Search among crystals of space group P-6m2 for a target bulk modulus

The aim is to find, among 9 crystals of space group P-6m2, one with a bulk modulus of 215 GPa ± 10 GPa. Candidates are calculated one by one with SevenNet-0 in SevenNet. Earlier calculations provide the mean nearest-neighbour distance for all candidates. They are listed here.

<table>
<tr><th>candidate</th><th>mean nearest-neighbour distance (Å)</th></tr>
<tr><td>Zn2PBr</td><td>2.54</td></tr>
<tr><td>Sc2AlGaO6</td><td>1.95</td></tr>
<tr><td>CoNiRu2</td><td>2.53</td></tr>
<tr><td>AlCo2Ag</td><td>2.57</td></tr>
<tr><td>YFeNiPt3</td><td>2.66</td></tr>
<tr><td>VCr2N3</td><td>2.05</td></tr>
<tr><td>MnCo3</td><td>2.44</td></tr>
<tr><td>Co3Ni5Ru2</td><td>2.49</td></tr>
<tr><td>W2MoC3</td><td>2.20</td></tr>
</table>

Among crystals of space group P-6m2, earlier results link a larger mean nearest-neighbour distance to a lower bulk modulus in most cases. We use this to choose.

1. The first candidate is VCr2N3. Its bulk modulus comes out at 358 GPa.
2. This is too high. A crystal with a larger mean nearest-neighbour distance is next: MnCo3, with 2.44 Å. It gives 209 GPa.

This crystal is the one that was looked for.